The question addressed is which of 10 crystals that contain tellurium reaches a density of 4.765 g/cm³, within 0.090 g/cm³. The density is obtained candidate by candidate from PBE calculations in VASP. The following table gives the known mean atomic mass for every candidate.

```
candidate                   mean atomic mass (u)
RbNa3Te2 (I4/mmm)                           68.3
B2Te (Cmmm)                                 49.7
BTe (Cmcm)                                  69.2
MgB2Te4 (Immm)                              79.5
BaTe (CsCl type)                           132.5
ScSbTe3 (cubic perovskite)                 109.9
Au2TeS3 (I4/mmm)                           103.0
Zn3BeTe4 (P-4m2)                            89.4
Be5Te2 (P1)                                 42.9
PdTe5 (P-43m)                              124.1
```

The choice of candidates is guided by earlier results for crystals that contain tellurium, in which a higher mean atomic mass mostly accompanies a higher density.

The search begins with Au2TeS3, which gives 7.275 g/cm³.

The value is above the target. A lower mean atomic mass is therefore sought, and B2Te (49.7 u) is calculated next, giving 4.777 g/cm³.

This crystal therefore meets the target of 4.765 g/cm³, and the search concludes after two runs.